The question here is at which biaxial strain in the (001) plane the mean nearest-neighbour distance of CaTiO3 (I4/mcm) comes to 2.012 Å, to within 0.002 Å. Calculations with r2SCAN in VASP 6.6.1 are used to find it. Only the following settings can be computed: -4.5, -3, -1.5 and 0 %.

A first run at 0 % gives a value of 2.046 Å. We know that stretching a crystal usually moves its atoms apart. With the current value too high, this points to -3 % as the next setting, and the run there gives 2.023 Å. Fitting a straight line to the last two points, we expect the target at roughly -4.4 %. The closest available choice, -4.5 %, yields 2.012 Å. Since this falls within the tolerance, the search ends after three runs.